Target: a Debye temperature of 324.4 K, within 10.0 K, among 14 crystals that contain bismuth. Candidates are computed in turn with MACE-MPA-0+D3(BJ) in MACE. Known mean atomic mass of the candidates:

| candidate | structure | mean atomic mass (u) |
|---|---|---|
| KHf2BiO6 | Amm2 | 70 |
| Y2BiSb3Br2O8 | I4mm | 65 |
| KBiS2 | R-3m | 78 |
| AlIn3Bi4 | P3m1 | 151 |
| Bi5Sb3Se12 | Pm | 118 |
| Cs2BiSbO4 | P1 | 83 |
| Al3BiAs2 | Imm2 | 73 |
| ZnCdBi4O12 | Pm | 67 |
| CdBiBrO2 | P2_1/m | 87 |
| GaBiO3 | cubic perovskite | 65 |
| Sr2TaBiO6 | P2_1/c | 66 |
| Lu2GaBiO6 | P-6m2 | 72 |
| ScAlBi2O6 | P-6m2 | 59 |
| Pb4BiSb3O14 | R-3m | 74 |

The choice is guided by earlier results for crystals that contain bismuth: a higher mean atomic mass has mostly come with a lower Debye temperature. The search starts with KHf2BiO6, which gives 410.1 K. The result is too high. Next comes CdBiBrO2, whose mean atomic mass is higher (87 u). It gives 198.1 K. The linear estimate from the last two results is a mean atomic mass of about 77 u. The closest remaining candidate is KBiS2, at 78 u: 244.4 K. To go up, the next choice is Lu2GaBiO6, whose mean atomic mass of 72 u is lower. It gives 322.0 K. With this result the search has found its crystal, after four runs.